Tuning the density of Nb2Si3C5 (R3m) by strain along [0001] under uniaxial stress

We searched for the strain along [0001] under uniaxial stress that brought the density of Nb2Si3C5 (R3m) to 4.62 g/cm³, to within 0.01 g/cm³, using PBEsol calculations in Quantum ESPRESSO 7.5. Only a fixed set of settings was available for the simulations: -2, -1, 0, +1 and +2 %.

Starting at 0 %, the calculation returned 4.65 g/cm³.

With the current value too high, the search drew on a basic fact: stretching a crystal usually lowers its density. Following it, the next run was made at +1 % and gave 4.62 g/cm³. That was close enough to 4.62 g/cm³, and the search ended after two runs.